We want to find the pressure at which Si3GeO8 (P3) has a minimum direct gap of 5.80 eV, to within 0.01 eV. The calculations are done with r2SCAN in GPAW. For this question, only the settings 0, 1.5, 3 and 6 GPa are open to us in the runs.

We begin with 0 GPa, which yields 5.58 eV. Because the opening run was made at an extreme setting and already gave a value that is too low, the search can only move in one direction. We continue with 3 GPa, which yields 5.71 eV.

From a linear estimate through the two most recent runs, the target should lie at about 5.1 GPa. The next run is at 6 GPa, the nearest available setting, and gives 5.80 eV. With this, the target of 5.80 eV is met within the tolerance, and the search stops.